Calculations with PET-OMat-S+D3(BJ) in UPET 0.3.1 are made, candidate by candidate, to find which of 8 crystals that contain mercury reaches a basal-plane lattice thermal conductivity at 300 K of 2.9 W/(m K) within 0.1 W/(m K).

Values of mean atomic mass, already known, are tabulated for the candidates below.

```
candidate,structure,mean atomic mass (u)
AlAgHg2Te4,I-42m,130.8
TlAgHg2Te4,I-42m,153.0
Rb2HgO2,I4/mmm,80.7
HgO,P3_221,108.3
Cu2HgGeTe4,I-42m,113.8
Zn2HgTe2Se,I-4m2,110.9
Zn2HgS3,R3m,71.3
Zn3HgSeS3,R3m,71.5
```

The choice is guided by earlier results for crystals that contain mercury, in which a higher mean atomic mass mostly came with a lower basal-plane lattice thermal conductivity at 300 K. For TlAgHg2Te4, the first candidate, a basal-plane lattice thermal conductivity at 300 K of 0.8 W/(m K) is obtained. A lower mean atomic mass is sought because the last value is too low. The candidate Rb2HgO2 (80.7 u) is taken and gives 1.2 W/(m K). As the last value lies below the target, Zn2HgS3, with a lower mean atomic mass of 71.3 u, follows. It yields 2.9 W/(m K). This result is close enough to 2.9 W/(m K), and the crystal is taken as the one sought. In total, three runs were made.